# Finding a wanted electron affinity among films that contain aluminium

The task is to find, among 10 films that contain aluminium, a crystal whose electron affinity is 4.3 eV to within 0.1 eV. I run PBEsol calculations in GPAW for one candidate after another. I start from the band gap of each candidate, known from earlier calculations:

| candidate | crystal structure | film | band gap (eV) |
|---|---|---|---|
| LiAlH4(110) | P-43m | 14.2 Å | 3.26 |
| AlInAsP(11-20) | R3m | 8.1 Å | 1.24 |
| AlIn2P3(010) | Cc | 18.2 Å | 1.11 |
| Al2GaAs3(100) | I-4m2 | 8.0 Å | 1.01 |
| Al2TeC(11-20) | R3m | 7.3 Å | 0.78 |
| Al5InAs3P3(010) | Cm | 17.9 Å | 0.85 |
| Al2Ga2InAs5(11-20) | R3m | 6.1 Å | 0.24 |
| Al4GaAs5(010) | Imm2 | 10.1 Å | 0.71 |
| Al2CS(11-20) | P3m1 | 8.6 Å | 1.33 |
| YAlN2(11-20) | R-3m | 9.6 Å | 1.37 |

For films that contain aluminium, earlier results suggest that the electron affinity is mostly smaller where the band gap is larger. I let this guide the search.

I start with LiAlH4(110), whose electron affinity comes out as 3.5 eV. That is too low, so I turn to a crystal with a smaller band gap: YAlN2(11-20), whose band gap is 1.37 eV. It gives 2.0 eV. The rule of thumb fails for YAlN2(11-20): its result lies further from the target. So the band gap is only part of the picture, and I keep searching. Since the value is too low, I choose a crystal with a smaller band gap, namely Al2Ga2InAs5(11-20) at 0.24 eV. Its result is 4.9 eV. If I draw a straight line through the last two results, the target falls at a band gap of about 0.47 eV. The closest remaining candidate is Al4GaAs5(010), at 0.71 eV, and it yields 4.5 eV. Fitting a straight line through the two latest results, I estimate a band gap of about 0.94 eV. No remaining crystal is closer than Al2GaAs3(100), with 1.01 eV, which gives 4.3 eV. I have found a match: Al2GaAs3(100) gives 4.3 eV, which meets the target. This took five runs.